To identify, among 11 crystals that contain gallium, a crystal with a maximum zone-centre phonon frequency without LO shift of 814.4 cm⁻¹ to within 30.0 cm⁻¹, PBE calculations in VASP are carried out for one candidate after another. The mean nearest-neighbour distance of every candidate is already known from previous calculations. The values are as follows.

```
candidate    structure  mean nearest-neighbour distance (Å)
ScAl2GaN4           Pm                                 1.93
GaIn4As5          Imm2                                 2.60
GaBP2             P3m1                                 2.09
AlGaO3             R3m                                 1.91
Al2GaB2N5          R3m                                 1.71
AlGaN2O8            C2                                 1.46
CaAl2GaAs         P3m1                                 2.64
GaBSbP            Pmm2                                 2.17
Ga4InSb2As3       Imm2                                 2.57
GaIn3P4          P-43m                                 2.48
GaCd2Ni3        P4/mmm                                 2.60
```

In earlier results for crystals that contain gallium, the mean nearest-neighbour distances and maximum zone-centre phonon frequencies without LO shift have mostly moved in opposite directions, a larger mean nearest-neighbour distance usually meaning a lower maximum zone-centre phonon frequency without LO shift. The selection follows this pattern.

Starting with CaAl2GaAs, one obtains a maximum zone-centre phonon frequency without LO shift of 296.1 cm⁻¹.

As the result falls short of the target, the next candidate should have a smaller mean nearest-neighbour distance. ScAl2GaN4, with 1.93 Å, yields 697.1 cm⁻¹.

The two most recent results, taken as lying on a straight line, indicate a mean nearest-neighbour distance of approximately 1.72 Å. Al2GaB2N5, with 1.71 Å, is closest to this and yields 1131.6 cm⁻¹.

Joining the last two results by a straight line suggests a mean nearest-neighbour distance near 1.87 Å. Among those left, AlGaO3 (1.91 Å) is the nearest and gives 736.8 cm⁻¹.

No crystal meeting the target of 814.4 cm⁻¹ was found. On the basis of the results and of the rule by which candidates were chosen, its mean nearest-neighbour distance ought to lie between 1.71 Å and 1.91 Å. None of the untried candidates falls there, and the closest result, that of AlGaO3, was 736.8 cm⁻¹.